I searched for the strain along [100] under uniaxial stress at which the density of W5Mo (Cmmm) comes to 17.73 g/cm³, with a tolerance of 0.01 g/cm³, running EAM in LAMMPS. For this I'm restricted to runs at -3, -2, -1 and 0 %.

At -3 % the first calculation gives 17.97 g/cm³. The current value is too high. I went to -1 % because stretching a crystal usually lowers its density, and that run returned 17.81 g/cm³. A straight line through the last two runs reaches the target at about 0.0 %. The nearest setting I can use is 0 %, which gives 17.73 g/cm³. That meets the target within the tolerance, after three runs.